Which of 13 crystals of four elements had a mean nearest-neighbour distance of 2.584 Å, within 0.030 Å? The mean nearest-neighbour distance was calculated for one candidate at a time with MACE-MPA-0 in MACE 0.3.16.

Each candidate's mean atomic mass was already available and is listed below.

| candidate | mean atomic mass (u) |
|---|---|
| Sr2RuSnO6 (P4/mcc) | 49.10 |
| TiSi2SnO8 (Cmmm) | 29.23 |
| YAlBi2O6 (P4/mmm) | 62.98 |
| TiGe2SnO6 (R3m) | 40.78 |
| Al2GaBN4 (Cm) | 23.82 |
| BaTi2SnO6 (Amm2) | 44.78 |
| Ba2LuTaO6 (P4/mmm) | 72.66 |
| NaYZr2O6 (Amm2) | 39.03 |
| TaSn2BiO6 (Fm-3m) | 72.33 |
| Ta4FeTe4Se4 (F-43m) | 123.53 |
| Cs2Tl2Br3Cl3 (Fmm2) | 102.06 |
| PtWSe2S2 (Imm2) | 100.16 |
| CaCdC2O6 (R-3) | 27.25 |

Among crystals of four elements, a higher mean atomic mass had mostly gone together with a larger mean nearest-neighbour distance in earlier results. The search made use of this.

TiSi2SnO8 was calculated first. Its mean nearest-neighbour distance came to 1.839 Å. With the result too low, the next pick was PtWSe2S2, whose mean atomic mass was higher at 100.16 u. It gave 2.434 Å. The last two points, on a straight line, placed the target at a mean atomic mass of about 118.04 u. Among those left, Ta4FeTe4Se4 with 123.53 u came closest. Its result was 2.566 Å. That was close enough to 2.584 Å, so this crystal was the one the search had been looking for. It took three runs.